Matching a desired formation energy within a set of crystals of space group C2/c

The task is to find, among 9 crystals of space group C2/c, a crystal whose formation energy is -1.941 eV/atom, allowing a deviation of 0.070 eV/atom. We calculate the candidates one after another with PBE in Quantum ESPRESSO 7.5. Before we begin, it is helpful to see the volume per atom of each candidate. The values in the table come from earlier calculations.

```
candidate  volume per atom (Å³)
NaLiAg2O2                 14.82
MgZnO2                     9.88
LuTaO4                    11.84
LiTaO3                    12.33
K3GaP2                    37.77
Na2LiAgO2                 15.34
MgGeO3                    11.34
Na4B2O5                   11.89
Li2PbO3                   11.13
```

To choose among the candidates, we can draw on earlier results for crystals of space group C2/c. In these, crystals with a larger volume per atom mostly have a higher formation energy. A first calculation is made for Li2PbO3. The result is -1.435 eV/atom. The result exceeds the target. Following the rule of thumb, we move to a smaller volume per atom and calculate MgZnO2, whose volume per atom is 9.88 Å³. The result is -1.986 eV/atom. This crystal meets the target within the tolerance, which concludes the search.